My aim was a crystal with an ionisation energy of 5.61 eV, within 0.10 eV, chosen from 14 films with (100) faces. I calculated each candidate's ionisation energy in turn with PBE+D3 in CP2K. The structures themselves come from an earlier relaxation with PBE.

For each candidate, the band gap is known from earlier calculations. Here are the values.

```
candidate         crystal structure    film  band gap (eV)
MgZnO2(100)                  Pmn2_1   6.6 Å          2.145
CaH2(100)                      Pnma  11.8 Å          3.215
SnSiO4(100)                 P-42_1m   6.8 Å          1.912
GaIn4As3P2(100)                Imm2   6.4 Å          0.457
SnCO4(100)                      I-4   4.8 Å          1.848
Ga2In3P5(100)                 I-4m2   6.1 Å          0.523
Na2BiSbO4(100)                   C2  14.7 Å          1.483
Mg5CdO6(100)                   C2/m  13.9 Å          1.024
CuAgAs2S2(100)               Pmn2_1   5.8 Å          1.053
Mg3Zn2O5(100)                  C2/m   8.7 Å          0.000
InHO2(100)                   Pmn2_1  13.3 Å          1.510
CsLiBr2(100)                 P4/nmm  13.1 Å          4.150
GeO2(100)                      Pbcn   6.6 Å          1.842
Al2Ga2InSb5(100)               Imm2   8.9 Å          0.779
```

Earlier results for films with (100) faces show that those with a larger band gap mostly have a higher ionisation energy, and I used this to guide my choice.

The search opens with CsLiBr2(100), whose ionisation energy turns out to be 5.98 eV.

Since the value is too high, I chose CaH2(100), with a band gap of 3.215 eV, which is smaller. The result is 5.62 eV.

This is the crystal I was looking for, and the search ends after two runs.